The question addressed here is which of 13 crystals of space group R3m has a mean nearest-neighbour distance of 2.608 Å, within 0.020 Å. The mean nearest-neighbour distance is calculated with PBE+D3(BJ) in VASP, one candidate at a time. The known mean atomic masses of the candidates are listed in the table below.

```
candidate,mean atomic mass (u)
VWS4,60.5
InCuNCl,57.0
ScSb3Te2Se4,98.1
Ga3P3H2,38.0
Ga4TeSeS2,68.7
MgCrPCl,35.7
InTlS3,83.1
NbTeS,84.2
ReW3Se4S4,98.5
TaNb3S8,59.7
ScNbPTe2,84.8
Bi2Sb2Te3Se3,128.1
GeBiSbSe4,102.8
```

In earlier results for crystals of space group R3m, the mean atomic mass and the mean nearest-neighbour distance mostly rise together: a higher mean atomic mass goes with a larger mean nearest-neighbour distance. This is used to select candidates. The first candidate is TaNb3S8, whose mean nearest-neighbour distance comes out as 2.457 Å. The result lies below the target. Moving to a higher mean atomic mass, the next candidate is Ga4TeSeS2, at 68.7 u, and it gives 2.444 Å. The result for Ga4TeSeS2 moved away from the target, contrary to the rule of thumb, so the mean atomic mass is evidently not the only factor. The search continues. Since the value is too low, a candidate with a higher mean atomic mass follows, namely ScNbPTe2 with 84.8 u. The calculation gives 2.657 Å. A straight line through the last two results puts the target at a mean atomic mass of about 81.1 u. Of those left, InTlS3 comes nearest (83.1 u), and it gives 2.616 Å. This identifies the crystal sought, after four runs.